In this example, the question is at which biaxial strain in the (100) plane the volume per atom of HgPt10Si2Pb (Pmmm) reaches 15.882 Å³, within 0.009 Å³. To answer it, we run calculations with PBEsol in VASP 6.6.1. You cannot pick any value you like here. Runs are possible at -1.5, -1, -0.5 and 0 %, and at no other settings.

As a first run, we take -1.5 %. This gives 15.830 Å³.

So far the value is too low. Since stretching a crystal usually gives it more volume, the next setting should lie on the side this points to, so we try -1 %. It gives 15.888 Å³. That is within the tolerance of the target, so the search is finished.